Which of 12 crystals that contain magnesium has a band gap of 3.6 eV, within 0.1 eV? To answer this, we calculate the band gap with LDA in SIESTA, one candidate at a time.

We begin with what is already known. Earlier calculations provide the volume per atom for every candidate, and these values are collected here.

| candidate | structure | volume per atom (Å³) |
|---|---|---|
| MgHgTeSe | Pmm2 | 30.303 |
| MgIn2Se4 | R-3m | 26.432 |
| MgCd3Se2S2 | Cm | 25.285 |
| Mg2ZnAsP | P3m1 | 18.575 |
| MgGeTeSe | P-6m2 | 32.672 |
| Mg2ZnO3 | I4/mmm | 9.222 |
| Mg3ZnO4 | Cmmm | 9.198 |
| MgScS2I | I-4m2 | 25.493 |
| Mg2Pb | antifluorite | 26.047 |
| MgF2 | fluorite | 9.693 |
| MgCu2SiS4 | I-42m | 18.048 |
| MgZnS2 | R-3m | 22.084 |

Since earlier results for crystals that contain magnesium show that a larger volume per atom mostly goes with a smaller band gap, we can use the volume per atom to guide the choice.

We begin with Mg2ZnAsP. Its band gap comes out as 0.7 eV.

As the value falls short of the target, a crystal with a smaller volume per atom is chosen next. This is Mg3ZnO4, at 9.198 Å³, and the result is 3.6 eV.

That is close enough to 3.6 eV, and the search ends with this crystal.